## Strain along [1-100] under uniaxial stress needed for a target uniaxial stress in SiC (P6_3mc)

At which strain along [1-100] under uniaxial stress does the uniaxial stress of SiC (P6_3mc) reach 3.915 GPa, within 0.800 GPa? Calculations with Tersoff in LAMMPS answer this. Values are available at -1.6, -0.8, +0.8 and +1.6 %. Other settings have no entries.

Run 1 is at -1.6 %. The result is -8.181 GPa. So far the result is too low. We know that more stretching needs more tensile stress. This points to -0.8 %, which gives -4.063 GPa.

By a straight line through the last two points, the target lies at about +0.75 %. Nearest setting: +0.8 %. Result: 3.965 GPa. This is within the tolerance. The search ends here.